The 8 candidates are crystals that contain barium, and the aim is a minimum direct gap of 3.834 eV within 0.100 eV. Calculations use r2SCAN in the unnamed code, one candidate per run. Earlier calculations give the following values of volume per atom for the candidates.

```
candidate   structure  volume per atom (Å³)
BaSrZr2O6      P4/mmm                 14.57
KBa4Sb3O       I4/mcm                 36.75
Ba2TaBiO6       Fm-3m                 15.93
BaSr3O4         Pm-3m                 18.32
BaNa2SiTe4      I-42m                 35.24
Ba2ZrGeO6       Fm-3m                 13.22
Ba4MgO5          I4/m                 18.78
Ba2LaTaO6       Fm-3m                 16.44
```

Previous results for crystals that contain barium indicate that a larger volume per atom mostly comes with a smaller minimum direct gap. Candidates were chosen with this in mind. The search starts with Ba4MgO5, for which a minimum direct gap of 2.702 eV is obtained. To bring the result up, Ba2ZrGeO6 is calculated next, with a smaller volume per atom of 13.22 Å³. It gives 4.537 eV. The last two results, joined by a straight line, point to a volume per atom of about 15.35 Å³. Nearest among those left is Ba2TaBiO6 (15.93 Å³), which gives 3.011 eV. A linear estimate from the last two results places the target near a volume per atom of 14.47 Å³. The closest remaining candidate, BaSrZr2O6 at 14.57 Å³, gives 4.091 eV. The search ends without a match. From the results so far and the rule of the search, the wanted crystal should have a volume per atom between 14.57 Å³ and 15.93 Å³, but none of the untried candidates falls in that range. The closest result was that of BaSrZr2O6, at 4.091 eV.